The goal is a band gap of 0.4 eV, within 0.1 eV, and the candidates are 11 crystals of space group Cm. Calculations with LDA in CP2K 2026.2 are done for one candidate at a time.

The following table gives the formation energy of the candidates, based on earlier calculations.

| candidate | formation energy (eV/atom) |
|---|---|
| AlGa3InAs3P2 | −0.3609 |
| ScAlIn2O6 | −2.5847 |
| ScSb3Te5Se | −0.3533 |
| Ga3InSb3As | −0.1568 |
| ScIn3O6 | −2.2583 |
| Ti2As3P2Cl3 | −0.6880 |
| SiTe3S | 0.0456 |
| AlGa2InSe6 | −0.5764 |
| Si2Sn | 0.1131 |
| Ga5In3As8 | −0.2681 |
| In3Ag3Te5Se | −0.2048 |

The selection is guided by a trend seen in earlier results for crystals of space group Cm: a higher formation energy mostly comes with a smaller band gap.

A first calculation for SiTe3S gives a band gap of 0.0 eV.

This is too low, so the next candidate has a lower formation energy: AlGa3InAs3P2, whose formation energy is −0.3609 eV/atom. It gives 0.9 eV.

A straight line through the last two results puts the target at a formation energy of about −0.1351 eV/atom. Of the candidates left, Ga3InSb3As comes nearest, at −0.1568 eV/atom, and it gives 0.0 eV.

From the last two results, a straight line reaches the target at a formation energy of roughly −0.2475 eV/atom. The remaining candidate closest to this is Ga5In3As8, at −0.2681 eV/atom, and it gives 0.0 eV.

That is too low. A candidate with a lower formation energy is needed, so ScSb3Te5Se (−0.3533 eV/atom) comes next and gives 0.4 eV.

The result lies within the tolerance, which makes this the crystal the search set out to find.